At which pressure does the minimum direct gap of W3MoSe3S5 (Pm) come to 2.38 eV, within 0.01 eV? PBE0@PBE calculations in GPAW were used to find out. The geometries used were taken from prior relaxations with rev-vdW-DF2. The calculations could be set up at 0, 2, 4, 6 and 8 GPa and at no other settings.

A first calculation at 6 GPa returned 2.25 eV. The result fell short of the target, and a single run did not show which way to go. A second run at 2 GPa gave 2.38 eV. The tolerance was met, and the search ended here.